### Finding a crystal with a chosen minimum direct gap among crystals that contain nitrogen

In this exercise we search among 9 crystals that contain nitrogen for one whose minimum direct gap is 2.841 eV within 0.080 eV. Each candidate is calculated in turn with r2SCAN in VASP.

The volume per atom of every candidate is already known from earlier calculations, and the values are collected in the following table.

```
candidate         volume per atom (Å³)
ScGa5N6 (P-4m2)                 11.929
ScIn3N4 (Pm-3m)                 12.407
NaSiNO (R3m)                    16.342
LaSc2AlN4 (P2/m)                12.781
ScGaIn2N4 (C2/m)                11.611
Li3N (ReO3 type)                14.440
Sc3InN4 (P-6m2)                 13.815
In3BN4 (P3m1)                   13.328
Li2SnN2 (P-3m1)                 10.003
```

Earlier results for crystals that contain nitrogen show that volume per atom and minimum direct gap mostly move in opposite directions, so that a larger volume per atom tends to go with a smaller value of minimum direct gap. We use this to guide the choice among the candidates.

First we calculate LaSc2AlN4 and obtain a minimum direct gap of 0.693 eV.

That falls short, so we pick a candidate with a smaller volume per atom, namely Li2SnN2 (10.003 Å³), which yields 2.817 eV.

We have therefore found the crystal we were looking for, after two runs in total.